**Matching a chosen volume per atom within crystals that contain boron**

The question is which of 16 crystals that contain boron has a volume per atom of 16.9 Å³, to within 0.5 Å³. The volume per atom is calculated for one candidate at a time with PBE in VASP 6.6.1.

For guidance, the known mean atomic mass of each candidate:

| candidate | mean atomic mass (u) |
|---|---|
| Y3B (Cu3Au type) | 69.38 |
| B3As5 (Cm) | 50.88 |
| B2As (cubic Laves) | 32.18 |
| B2Bi3 (R-3m) | 129.71 |
| In2B (R3m) | 80.15 |
| Nb2B5 (Fd-3m) | 34.27 |
| Ta3B2N (P4/mmm) | 96.41 |
| HfB (P4/mmm) | 94.65 |
| HfBO (P6_3/mmc) | 68.43 |
| B3C2 (Cmmm) | 11.29 |
| Pr2B (I4/mcm) | 97.54 |
| Y3BO4 (Pm-3m) | 42.69 |
| Zr7B (P-6m2) | 81.17 |
| PbB (wurtzite) | 109.00 |
| MgB2 (fluorite) | 15.31 |
| Al3B2N5 (Cm) | 17.26 |

The choice is steered by earlier results for crystals that contain boron, in which mean atomic mass and volume per atom mostly rise together, a higher mean atomic mass going with a larger volume per atom. We begin with Al3B2N5. Its volume per atom is calculated as 12.4 Å³. Below target, hence a candidate with a higher mean atomic mass: B3As5, with 50.88 u, giving 16.1 Å³. Linear estimate from the last two results: a mean atomic mass of about 58.15 u. The closest remaining candidate is HfBO, at 68.43 u, which gives 17.2 Å³. This crystal meets the target of 16.9 Å³, so no further candidates need checking.